## Finding a target minimum direct gap among crystals that contain sulfur

Which of these 9 crystals that contain sulfur reaches a minimum direct gap of 1.55 eV, to within 0.03 eV? Candidates were calculated one by one, r2SCAN+D3(BJ) in the unnamed plane-wave code.

For reference, here is the mean nearest-neighbour distance of every candidate, taken from earlier calculations:

```
candidate    structure  mean nearest-neighbour distance (Å)
SiGeS4          I4_1/a                                2.158
Sn3Se5S             Cm                                2.664
In2Bi2Te3S3         Pm                                2.746
W2MoSeS5            Cm                                2.413
Hg3AsSe3SI      P6_3mc                                2.528
Mg6Se5S             R3                                2.511
ZrHfSe2S2         P3m1                                2.594
ZnCd2Se2S        I-4m2                                2.497
ZrHf4Se8S2        P3m1                                2.646
```

Among crystals that contain sulfur, a larger mean nearest-neighbour distance has mostly gone with a smaller minimum direct gap in earlier results, so the search uses that.

Starting with ZrHf4Se8S2, the minimum direct gap comes out as 1.34 eV.

Too low, so next a crystal with a smaller mean nearest-neighbour distance: ZrHfSe2S2 (2.594 Å), which gives 1.55 eV.

That is close enough to 1.55 eV to be within the tolerance, so this crystal is the one sought.